## Search for the thickness of a hydrogen-capped film with (111) faces that gives Si (diamond) the wanted minimum direct gap

At which thickness of a hydrogen-capped film with (111) faces does the minimum direct gap of Si (diamond) reach 1.63 eV, within 0.02 eV? This was determined with PBE calculations in CP2K. At 6.3, 9.5, 12.6 and 15.8 Å, and at no other setting, runs could be performed.

At 6.3 Å, the initial value is 1.97 eV. At the outermost setting the value already exceeded the target, which leaves settings on one side only. Of these, 9.5 Å is run next, with a result of 1.78 eV. Moving in the same direction but further, to 12.6 Å, yields 1.69 eV. Still short of the target, the search continues further on at 15.8 Å, where the result is 1.63 eV. That is close enough to 1.63 eV, and the search concludes after four runs.